At which biaxial strain in the (111) plane does the mean nearest-neighbour distance of SrSi2 (P4_132) come to 2.673 Å, within 0.006 Å? We answer this with calculations using PET-OMat-S in UPET. We restrict the calculations to the settings -4.5, -3, -1.5 and 0 %, since the setup admits no others.

We begin with a run at 0 %. It gives 2.691 Å. So far the value is too high. We know that stretching a crystal usually moves its atoms apart. The next run therefore uses −3 % and returns 2.633 Å.

The last two runs define a line that meets the target at roughly −0.9 %. We take the nearest setting, −1.5 %, and get 2.661 Å. The search ends without a match. Settings −1.5 % and 0 % sit next to each other and their results enclose 2.673 Å, yet both miss the tolerance. The nearer one is −1.5 % at 2.661 Å. Interpolating linearly between them gives roughly −0.9 %.

We collect every run from the steps above in the following table, in the order of execution.

| strain (%) | mean nearest-neighbour distance (Å) |
|---|---|
| 0 | 2.691 |
| −3 | 2.633 |
| −1.5 | 2.661 |